At what biaxial strain in the (001) plane does the strain normal to the plane of Al2GaBP4 (Pm) come to 1.892 %, give or take 0.200 %? This search answers the question with GFN1-xTB calculations run in tblite. Runs are available at -2, -1, +1 and +2 % and at no other settings.

Starting at +2 %, we get a result of −2.022 %. The value obtained so far is too low. Since a crystal that is stretched in a plane usually gets thinner across it, the next run uses −1 %, which gives 0.979 %. Fitting a straight line through the last two runs, we expect the target near −1.9 %. The closest setting available is −2 %, and there the result is 1.940 %. This is within the tolerance, so the search is complete.